Finding a crystal with a set density among crystals of space group Cmcm that contain sulfur

Goal: find among 8 crystals of space group Cmcm that contain sulfur a crystal whose density is 5.29 g/cm³, within 0.09 g/cm³. Each candidate was calculated separately with PBE in CP2K 2026.2. We used the known mean atomic mass of the candidates, listed here.

| candidate | mean atomic mass (u) |
|---|---|
| Ga2Tl2Te3S | 120.4 |
| LiZrCuS3 | 43.0 |
| CdSO4 | 34.7 |
| ZrTlCuS3 | 75.9 |
| CaIrS2O | 62.5 |
| CaIrS3 | 65.7 |
| ZrCuAgS3 | 59.8 |
| KZrCuS3 | 48.3 |

For crystals of space group Cmcm that contain sulfur, earlier results indicated that the density is mostly higher where the mean atomic mass is higher. The choice was guided by this.

We started with CdSO4, which gave 4.12 g/cm³. The value was below the target. We moved to a higher mean atomic mass and took CaIrS2O (62.5 u), which gave 6.23 g/cm³. From a linear estimate through the last two results, the target lay near a mean atomic mass of 50.1 u. Of the candidates left, KZrCuS3 came closest with 48.3 u. It gave 3.63 g/cm³. The last two results, on a straight line, pointed to a mean atomic mass of about 57.4 u. Among those left, ZrCuAgS3 (59.8 u) was nearest. Its result was 5.27 g/cm³. So this was the crystal in question, found after four runs.